Target: a density of 8.57 g/cm³ for Hf2TiWO8 (Cmm2), with a tolerance of 0.01 g/cm³. We vary the strain along [001] under uniaxial stress and calculate each case with PBEsol in VASP. Only -3.6, -2.4, -1.2 and 0 % are possible settings for a run here.

Run one, at 0 %: 8.54 g/cm³. The current value is too low, and stretching a crystal usually lowers its density. So the next run uses -1.2 %. The result is 8.57 g/cm³. The result matches 8.57 g/cm³ within the tolerance, which ends the search after two runs.